Goal: among 11 crystals that contain barium, find one with a formation energy of -3.13 eV/atom within 0.10 eV/atom. Each candidate is calculated in turn with PBE using CP2K. Known values of the volume per atom, from earlier calculations, for each candidate:

| candidate | structure | volume per atom (Å³) |
|---|---|---|
| Ba4Zr3HfO12 | Im-3m | 15.2 |
| Ba2MnSnO6 | P-3m1 | 16.2 |
| BaSrMnSnO6 | P3m1 | 15.6 |
| BaSr2Zr3O9 | P4/mmm | 14.9 |
| Ba2ZrSnO6 | Fm-3m | 15.1 |
| BaCaTi2O6 | Imm2 | 13.0 |
| BaSrAl2As2 | Pm | 28.5 |
| BaHf2PbO6 | P4/mmm | 14.5 |
| BaCo2CN | Fmmm | 17.4 |
| BaSrHf2O6 | Cmmm | 14.4 |
| BaSrZr2O6 | R3m | 15.0 |

Among crystals that contain barium, earlier results show that a larger volume per atom mostly goes with a higher formation energy, and the choice follows this.

A first calculation, for Ba2MnSnO6, returns -2.10 eV/atom.

That is too high, so a crystal with a smaller volume per atom is next: BaCaTi2O6, whose volume per atom is 13.0 Å³. It gives -3.09 eV/atom.

This crystal is the one sought, matching -3.13 eV/atom. The search ends after two runs.